The workflow calculates the Debye temperature of 13 crystals that contain lanthanum, one at a time. It stops when a result lies within 8.0 K of 315.2 K. The calculations use LDA in CP2K.

Earlier calculations provide the starting data. The table lists the volume per atom for each candidate.

| candidate | volume per atom (Å³) |
|---|---|
| LaSnPb2 (P4/mmm) | 27.51 |
| La3Pb (Cu3Au type) | 30.85 |
| LaSn2Pb (P4/mmm) | 26.89 |
| LaNi2Cu3 (Cmmm) | 14.11 |
| LaZnHg2 (Heusler) | 22.63 |
| LaPb3 (Cu3Au type) | 28.10 |
| LaYS3 (P3m1) | 23.52 |
| LaSb (rock salt) | 32.97 |
| La3Al (Cu3Au type) | 29.32 |
| LaB6 (Pm-3m) | 9.86 |
| LaSe (rock salt) | 26.92 |
| LaBi (rock salt) | 34.52 |
| La2SnPbO6 (R-3) | 15.27 |

Earlier results cover crystals that contain lanthanum. They show that a larger volume per atom mostly comes with a lower Debye temperature. The workflow uses this to pick candidates.

Candidate one is La3Al. It yields 203.0 K. The value falls short of the target. A crystal with a smaller volume per atom is chosen next: LaYS3, at 23.52 Å³. It gives 247.4 K. The linear estimate through the last two points is a volume per atom of about 14.66 Å³. No remaining candidate matches it exactly. LaNi2Cu3 is nearest, at 14.11 Å³, and gives 354.2 K. A linear estimate from the last two results points to a volume per atom of about 17.55 Å³. The closest remaining candidate is La2SnPbO6, with 15.27 Å³. Its result is 314.9 K. This crystal meets the tolerance. The search among candidates is complete.